### Searching films with (001) faces for a set maximum atomic spin moment

We searched 13 films with (001) faces for a maximum atomic spin moment of 2.1 μB within 0.3 μB, running WC in FLEUR MaX-R8.1 on one candidate at a time. The geometries used here came from an earlier relaxation with PBEsol.

From earlier calculations, the candidates had the following values of density of states near the Fermi level:

```
candidate       crystal structure                     film  DOS within 0.2 eV of the Fermi level (states/eV per atom)
NiCu4Ru2(001)                   –   8 Å, Ru at the surface                                                       1.34
TiAu2(001)                 I4/mmm                    4.2 Å                                                       1.30
GdP(001)                        –   8 Å, Gd at the surface                                                       0.09
MnFe2Ni3(001)                P2/m                   12.2 Å                                                       1.08
Fe(001)                       fcc                    3.6 Å                                                       0.88
Ni2Au5Pd3(001)                  –  12 Å, Ni at the surface                                                       1.12
CrB(001)                     Cmcm                    8.7 Å                                                       0.75
Co(001)                       fcc                   19.0 Å                                                       1.15
GdZr2P3(001)                    –   8 Å, Zr at the surface                                                       0.43
MnO(001)                rock salt                   17.4 Å                                                       0.48
Ni(001)                       fcc                    5.2 Å                                                       1.61
AlGa2Fe4(001)                   –  10 Å, Ga at the surface                                                       0.69
Fe4Co(001)                 I4/mmm                   21.1 Å                                                       0.97
```

Earlier results for films with (001) faces showed that those with a higher density of states near the Fermi level mostly had a smaller maximum atomic spin moment, and this guided the choice.

1. We started with CrB(001), which gave 1.2 μB.
2. Since the result was too low, we chose MnO(001), with a lower density of states near the Fermi level of 0.48 states/eV per atom. It gave 4.2 μB.
3. A straight line through the last two results put the target at a density of states near the Fermi level of about 0.67 states/eV per atom. Of those left, AlGa2Fe4(001) came nearest, at 0.69 states/eV per atom, and gave 2.1 μB.

That matched the target of 2.1 μB, so the search stopped after three runs.